Target: density of V3As (Pm-3n) equal to 8.802 g/cm³ ± 0.050 g/cm³, varying the share of V replaced by Nb. Method: PET-OMAD-S, run in UPET. The set of permitted settings is restricted to 0, 33.3, 50, 83.3 and 100 %.

Starting at 50 %, the result is 8.191 g/cm³.
The value is below the target. To find which way the setting must move, a second run is made at 83.3 %, which gives 8.655 g/cm³.
Assuming a straight line through the last two results, the target lies near 94 %. The run is made at the closest available setting, 100 %, and gives 8.889 g/cm³.
The search ends without a setting within the tolerance. The neighbouring settings 83.3 % and 100 % give results on either side of 8.802 g/cm³. The nearest result is that of 100 %, 8.889 g/cm³. A straight line between the two results gives the target at approximately 94 %.